Target: effective hole mass equal to 1.77 mₑ within 0.05 mₑ, among 11 crystals that contain yttrium. Method SCAN, code VASP 6.6.1, one candidate per run. Before these calculations, all crystal structures were relaxed with r2SCAN. Each candidate already has a calculated minimum direct gap from earlier work. These are the values:

| candidate | structure | minimum direct gap (eV) |
|---|---|---|
| YAlN2 | P4/nmm | 0.771 |
| Y2Sc2AlN5 | C2/m | 1.447 |
| YSc4N5 | R-3m | 1.189 |
| YScAl4N6 | Cm | 2.119 |
| LaLu2YO6 | P4/mmm | 1.502 |
| Y2Sc2InN5 | C2/m | 1.605 |
| LaYSc2O6 | P4/mmm | 3.018 |
| YSbO4 | I4_1/amd | 3.048 |
| Y2Sc3Al3N8 | Cm | 1.623 |
| YNbO4 | P2/c | 4.123 |
| Y2Sc2GaN5 | C2/m | 1.640 |

The choice is guided by earlier results for crystals that contain yttrium, where a larger minimum direct gap mostly came with a larger effective hole mass. The calculated effective hole mass of YScAl4N6, the first candidate, is 0.50 mₑ. Too low. Moving to a larger minimum direct gap, I ran YNbO4 (minimum direct gap 4.123 eV) and got 1.78 mₑ. This crystal meets the target within the tolerance. Total: two runs.